Target volume per atom for BaS (NiAs type): search over strain along [1-100] under uniaxial stress

This search targets a volume per atom of 32.519 Å³, within 0.020 Å³, for BaS (NiAs type), varying the strain along [1-100] under uniaxial stress. All runs use PBEsol in GPAW. Runs can be performed at 0, +0.8, +1.6 and +2.4 %, and at no other setting.

A first calculation at 0 % gives 32.169 Å³. It is known that stretching a crystal usually gives it more volume. As the value was too low, the search moved to +0.8 %, and the result was 32.279 Å³. From a straight line through the two latest runs, the target lies at about +2.55 %. The nearest setting available is +2.4 %. It gives 32.507 Å³. This lies within the tolerance of the target value, and the search ends here.